Reaching a target mean nearest-neighbour distance in FeTe2 (Pa-3) by varying the share of Te replaced by S

Which share of Te replaced by S gives FeTe2 (Pa-3) a mean nearest-neighbour distance of 2.359 Å, within 0.020 Å? We find out by calculation with PBE in GPAW 26.7.0. Runs are available only at 0, 12.5, 62.5, 87.5 and 100 %.

The first run, at 100 %, gives 2.219 Å.

The first run used an extreme setting. Its value is too low. Only settings on one side remain. The next run uses 87.5 %. It gives 2.268 Å.

A straight line through the last two runs reaches the target at about 64 %. The nearest available setting is 62.5 %. It gives 2.355 Å.

The result is close enough to 2.359 Å. The search is complete after three runs.